We are looking among 11 crystals that contain antimony for one with a band gap of 0.578 eV, give or take 0.040 eV. Each candidate is calculated separately with PBEsol+D3 in PySCF. The atoms sit where a prior PBEsol relaxation put them. For all candidates the mean atomic mass is known in advance:

| candidate | structure | mean atomic mass (u) |
|---|---|---|
| BiSbTe2S | Pm | 123.60 |
| AlSb | zinc blende | 74.37 |
| Ga3InSb4 | P-43m | 101.38 |
| AlSbP2 | P3m1 | 52.67 |
| Al4SbAs3 | Pmm2 | 56.81 |
| KAgSb2S4 | C2 | 64.84 |
| Al3SbAs2 | I-4m2 | 58.76 |
| KZnSb | P-6m2 | 75.41 |
| BiSb | R3m | 165.37 |
| Ga4SbAs3 | Pmm2 | 78.18 |
| GaIn3Sb4 | P-43m | 112.65 |

Earlier results for crystals that contain antimony show that those with a higher mean atomic mass mostly have a smaller band gap. We use this to choose the next candidate.

1. Starting with KZnSb, we get 0.496 eV.
2. Below the target, so a lower mean atomic mass is next: KAgSb2S4 with 64.84 u. Result: 0.560 eV.

That is close enough to 0.578 eV. This crystal is the answer, and the search took two runs.